# Finding the number of layers that gives MoS2 (P6_3/mmc) a wanted ionisation energy

For MoS2 (P6_3/mmc), the ionisation energy is to be brought to 5.9 eV, within 0.1 eV, by choosing the number of layers. Calculations with PBE+D3(BJ) in VASP at different settings settle the question. Here the available settings are 1, 2, 3 and 5 layers, and results exist for no others.

The search opens with a run at 2 layers, which gives 5.4 eV. The value is below the target, but one run alone does not show the direction, so we try 1 layer next and obtain 5.9 eV. That is close enough to the target, and the search is complete after two runs.